# BP (zinc blende) and biaxial strain in the (111) plane: a step-by-step search for a wanted minimum direct gap

Our question is at what biaxial strain in the (111) plane the minimum direct gap of BP (zinc blende) reaches 2.90 eV, allowing a tolerance of 0.04 eV. To answer it, we run calculations with PBEsol+D3(BJ) in VASP. Only -4.5, -3, -1.5 and 0 % are available as settings for the runs, and any answer must be chosen from among them.

The first run is made at -1.5 % and gives a value of 3.16 eV.

That lies above the target, and one run alone cannot tell us the direction. A second run at 0 % gives 3.41 eV.

The last two runs define a straight line that crosses the target at around -3.1 %. At -3 %, the closest setting to that, the result is 2.87 eV.

That result is close enough to the target, 2.90 eV, and the search ends after three runs.